Among 11 films with (110) faces, I searched for an ionisation energy of 5.12 eV within 0.20 eV, running HSE06 in VASP for one candidate at a time. The structures had been relaxed with r2SCAN beforehand.

Earlier calculations give the following band gaps for the candidates:

| candidate | crystal structure | film | band gap (eV) |
|---|---|---|---|
| InAgSe2(110) | I-42d | 8.6 Å | 1.986 |
| InAs(110) | zinc blende | 17.2 Å | 1.031 |
| AlAs(110) | zinc blende | 8.0 Å | 1.899 |
| V2Zn2O7(110) | C2/m | 10.1 Å | 3.837 |
| PbSe(110) | rock salt | 13.2 Å | 1.515 |
| HfNiGe(110) | half-Heusler | 12.3 Å | 0.377 |
| ScAlN2(110) | P4/mmm | 6.4 Å | 2.283 |
| Rb2NaCoF6(110) | Fm-3m | 6.1 Å | 3.977 |
| SrCaPCl(110) | P4/mmm | 6.1 Å | 2.024 |
| ScNiSb(110) | half-Heusler | 10.7 Å | 0.313 |
| CuSi2N3(110) | Cmc2_1 | 4.7 Å | 4.249 |

For films with (110) faces, previous results show a trend: larger band gap, mostly higher ionisation energy. The choice of candidates follows it.

First candidate: HfNiGe(110), with an ionisation energy of 4.19 eV. Too low, so next a crystal with a larger band gap: InAs(110) (1.031 eV), which gives 5.20 eV. This crystal meets the target within the tolerance. Total: two runs.